## Searching crystals of three elements for a target maximum zone-centre phonon frequency without LO shift

The question is which of the 9 crystals of three elements reaches a maximum zone-centre phonon frequency without LO shift of 1239 cm⁻¹ within 20 cm⁻¹. Each candidate gets its own calculation with PET-MAD-S 1.6 in UPET 0.3.1. For each candidate, the mean nearest-neighbour distance is already known from earlier calculations. The values follow.

\begin{tabular}{lr}
\hline
candidate & mean nearest-neighbour distance (Å) \\
\hline
LiHgC12 (P6/mmm) & 1.662 \\
ScVN2 (R-3m) & 2.112 \\
SrBi2O6 (P-31m) & 2.162 \\
Ba3WS6 (Fm-3m) & 2.688 \\
Ti2Al3C4 (P6\_3/mmc) & 2.042 \\
GaInP2 (P-4m2) & 2.425 \\
Cs3Na2Cl5 (P4/mmm) & 3.324 \\
Pt8Si5Ge3 (Pm) & 2.443 \\
La2PN (R-3m) & 2.745 \\
\hline
\end{tabular}

Earlier results for crystals of three elements show that a larger mean nearest-neighbour distance mostly goes with a lower maximum zone-centre phonon frequency without LO shift. This guides the choice among the candidates.

The first calculation, for GaInP2, gives 341 cm⁻¹.

This is below the target. A candidate with a smaller mean nearest-neighbour distance is needed, and LiHgC12 (1.662 Å) is chosen. It gives 1232 cm⁻¹.

This crystal matches the target. The search ends after two runs.